The question was which thickness of a hydrogen-capped film with (001) faces gave Si (diamond) an electron affinity of 3.66 eV, within 0.03 eV. It was answered with calculations using PBE in GPAW. The crystal structures had been relaxed with PBEsol before these calculations. The workflow allowed runs at 4.1, 9.5, 14.9 and 20.4 Å and at no other settings.

The search began at 4.1 Å, which gave 3.23 eV. A value that was too low came from the first run, which had used the setting at the end of the range. The search therefore continued with 14.9 Å on the only side left, and this run gave 3.81 eV. The target lay between the results at 4.1 Å and 14.9 Å, so the next run was made at 9.5 Å, between the two. It gave 3.67 eV. This was within the tolerance of the target, and the search ended after three runs.